Which biaxial strain in the (100) plane brings the mean nearest-neighbour distance of Ba2VSbO6 (P4/mmm) to 2.149 Å? We accept anything within 0.002 Å. To find out, we run PBE in the unnamed plane-wave code. Nothing between the listed points is computed. The available settings are -3, -2, -1 and 0 %.

We start at −1 %. The result is 2.178 Å. The value came out too high. What we know is that stretching a crystal usually moves its atoms apart. So −3 % is the sensible next step. It gives 2.149 Å. That result falls inside the tolerance. The search ends here, with two runs in total.